Calculations with SevenNet-0 in SevenNet are made one candidate at a time, to find which of 12 crystals of space group Pmmm has a bulk modulus of 253.70 GPa, within 6.00 GPa. As a starting point, here is the volume per atom of each candidate from earlier calculations.

```json
[
  {"candidate": "TiTaCo2Rh2Ru2", "volume per atom (Å³)": 13.75},
  {"candidate": "FeCoNiRe", "volume per atom (Å³)": 11.67},
  {"candidate": "InNiCuAg", "volume per atom (Å³)": 15.27},
  {"candidate": "Na3InO2", "volume per atom (Å³)": 17.82},
  {"candidate": "HfTa3O8", "volume per atom (Å³)": 12.24},
  {"candidate": "AlCuPd2", "volume per atom (Å³)": 14.09},
  {"candidate": "Mn2Fe4CoNi", "volume per atom (Å³)": 11.71},
  {"candidate": "FeCoNiPt", "volume per atom (Å³)": 12.39},
  {"candidate": "InNiCuPd", "volume per atom (Å³)": 14.56},
  {"candidate": "IrRu2MoO8", "volume per atom (Å³)": 11.17},
  {"candidate": "Fe2NiPt", "volume per atom (Å³)": 12.28},
  {"candidate": "FeCoNiPd", "volume per atom (Å³)": 12.28}
]
```

Earlier results for crystals of space group Pmmm show that those with a larger volume per atom mostly have a lower bulk modulus, which helps guide the choice. Starting with FeCoNiPd, the calculation gives 139.68 GPa. To bring the value up, a crystal with a smaller volume per atom is chosen: FeCoNiRe, at 11.67 Å³. It gives 250.44 GPa. That matches the target of 253.70 GPa, so this crystal is the one sought.